## Which of the crystals of space group Amm2 has the effective hole mass we are after?

The search is for one of 10 crystals of space group Amm2 with an effective hole mass of 0.447 mₑ, give or take 0.050 mₑ. Each candidate is calculated in turn with r2SCAN in GPAW 26.7.0.

Previous calculations provide a starting point: the band gap of each candidate, shown here.

```
candidate,band gap (eV)
Mg2CdHgSeS3,1.6
NbPb2BiO6,2.0
SrCa3Zn2P4,0.7
BaCaTi2O6,2.5
KScZr2O6,3.9
MgZn3O4,1.8
SrTi3Pb2O9,2.4
CsNbO3,4.3
Sr3ZrHfTiO9,3.1
KScTi2O6,2.8
```

Among crystals of space group Amm2, a larger band gap has mostly gone together with a larger effective hole mass in earlier results. That helps decide which candidate to try.

The first candidate is NbPb2BiO6, with an effective hole mass of 0.654 mₑ. That is too high, so the next pick has a smaller band gap: MgZn3O4, at 1.8 eV. It gives 0.743 mₑ. So MgZn3O4 went the wrong way. The rule of thumb does not always hold, and the band gap is only part of the picture. Since the value is too high, the search turns to a smaller band gap, choosing Mg2CdHgSeS3 (1.6 eV). It gives 0.474 mₑ. This is the crystal we were looking for.